Searching crystals that contain iron for a target density of states near the Fermi level

Among 10 crystals that contain iron, I wanted one with a density of states near the Fermi level of 0.127 states/eV per atom, to within 0.020 states/eV per atom. The density of states near the Fermi level was calculated with rSCAN in GPAW for one candidate at a time. The crystal structures were relaxed with PBEsol before these calculations.

The candidates, with their known mean atomic mass:

| candidate | structure | mean atomic mass (u) |
|---|---|---|
| Fe2BiSbO6 | R3 | 54 |
| Fe2Ni | Cmme | 57 |
| CrFeB8 | P2/m | 19 |
| FeAuPt2 | P4/mmm | 161 |
| FeCoCu | P3m1 | 59 |
| SrLa2FeO6 | R-3 | 52 |
| Fe2TeSe | P-6m2 | 80 |
| TiFe2BiO6 | R3 | 46 |
| SrFe2As2 | I4/mmm | 70 |
| Fe2BiAsO6 | R3 | 49 |

I chose the next candidate using a trend from earlier results for crystals that contain iron: where the mean atomic mass is higher, the density of states near the Fermi level is mostly higher as well. The search starts at SrLa2FeO6, whose density of states near the Fermi level is 0.426 states/eV per atom. To bring the value down I chose CrFeB8, with a lower mean atomic mass (19 u). It gives 0.114 states/eV per atom. The result for CrFeB8 is 0.114 states/eV per atom, close enough to 0.127 states/eV per atom. Done after two runs.